Which share of Rh replaced by Co brings Rh (fcc) to the target mean nearest-neighbour distance?

The aim is to find the share of Rh replaced by Co at which Rh (fcc) reaches a mean nearest-neighbour distance of 2.6763 Å, to within 0.0100 Å. We use PBEsol calculations, run in VASP 6.6.1. The workflow supports runs at 0, 25, 50, 75 and 100 % and at no other settings.

Our first run is at 75 % and gives 2.5214 Å. Too low so far. Since one run gives no direction, we add a run at 25 % and get 2.6334 Å. The linear estimate from the last two runs is about 6 %. The nearest setting we can use is 0 %, and it gives 2.6722 Å. That falls within the tolerance, which finishes the search after three runs.